Task: among 12 crystals that contain platinum, identify one whose Fermi velocity is 10.7 ×10⁵ m/s to within 0.3 ×10⁵ m/s. The Fermi velocity is obtained with optB88-vdW calculations in VASP 6.6.1, one crystal at a time. The following table lists the volume per atom for each candidate, taken from earlier calculations.

| candidate | structure | volume per atom (Å³) |
|---|---|---|
| NiCu2Pt | R3m | 12.88 |
| PdPt2 | I4/mmm | 15.55 |
| Al2CoPt | Heusler | 13.28 |
| NiPtRu2 | P2/m | 13.67 |
| CoPtSeO | R3m | 14.22 |
| Zn3Pt | P-6m2 | 15.17 |
| In2Pt | antifluorite | 22.60 |
| Ga2Pt | antifluorite | 18.13 |
| Al2Pt | antifluorite | 17.48 |
| ZnPtGe2 | P-3m1 | 18.75 |
| Pt2Rh | I4/mmm | 15.18 |
| AgPt2 | I4/mmm | 16.29 |

Among crystals that contain platinum, a larger volume per atom has mostly gone with a higher Fermi velocity in earlier results, and we use this to choose.

1. The calculation for PdPt2, taken first, gives 3.2 ×10⁵ m/s.
2. Too low. We therefore take ZnPtGe2, whose volume per atom is larger (18.75 Å³), and obtain 7.5 ×10⁵ m/s.
3. Since the value falls short of the target, we choose a larger volume per atom: In2Pt (22.60 Å³), which gives 10.7 ×10⁵ m/s.

This is the crystal we were looking for, so the search ends here.